The task was to identify, among 10 crystals of 5 elements, a crystal with a maximum zone-centre phonon frequency without LO shift of 777.4 cm⁻¹ ± 40.0 cm⁻¹. I calculated candidates one by one using SevenNet-0 in SevenNet.

The mean nearest-neighbour distance of each candidate is known from earlier calculations and is listed below.

<table>
<tr><th>candidate</th><th>structure</th><th>mean nearest-neighbour distance (Å)</th></tr>
<tr><td>BaSrHfSnO6</td><td>P4/nmm</td><td>2.2476</td></tr>
<tr><td>LuScAlInO6</td><td>R3</td><td>2.0114</td></tr>
<tr><td>RbHgCO3F</td><td>P-6m2</td><td>1.8438</td></tr>
<tr><td>MgZrCdGeO6</td><td>R3</td><td>1.9921</td></tr>
<tr><td>SrLiLaSn3O9</td><td>P3m1</td><td>2.1246</td></tr>
<tr><td>NaGaInCuO4</td><td>P3m1</td><td>2.0206</td></tr>
<tr><td>Sr2Ti2P2OF2</td><td>I4/mmm</td><td>2.3438</td></tr>
<tr><td>NaH6SO6F</td><td>R3</td><td>1.1730</td></tr>
<tr><td>BaZrNbSnO6</td><td>P4mm</td><td>2.1794</td></tr>
<tr><td>K2In2TeSO2</td><td>Pmm2</td><td>2.4122</td></tr>
</table>

Among crystals of 5 elements, earlier results indicate that a larger mean nearest-neighbour distance usually comes with a lower maximum zone-centre phonon frequency without LO shift. This tells me which candidate to try. I started with BaZrNbSnO6 and obtained 603.8 cm⁻¹. To bring the value up, I picked SrLiLaSn3O9, with a smaller mean nearest-neighbour distance (2.1246 Å), and got 803.2 cm⁻¹. That matches the target of 777.4 cm⁻¹ within the tolerance, so this is the crystal I was after.